### Tuning the mean nearest-neighbour distance of FeRuS4 (P2/m) by means of the biaxial strain in the (010) plane

For FeRuS4 (P2/m), we look for the biaxial strain in the (010) plane giving a mean nearest-neighbour distance of 2.2554 Å, accepting results within 0.0009 Å. The calculations use PBEsol in VASP. The workflow supports runs at the following settings only: 0, +0.5, +1 and +1.5 %.

Starting at 0 % gives a value of 2.2374 Å. Because stretching a crystal usually moves its atoms apart and the current value is too low, the workflow selects +0.5 % as the next setting. It returns 2.2440 Å. A linear estimate from the last two results puts the target at roughly +1.36 %, so the next run is at +1.5 %. It gives 2.2559 Å. This lies within the tolerance, so the search ends.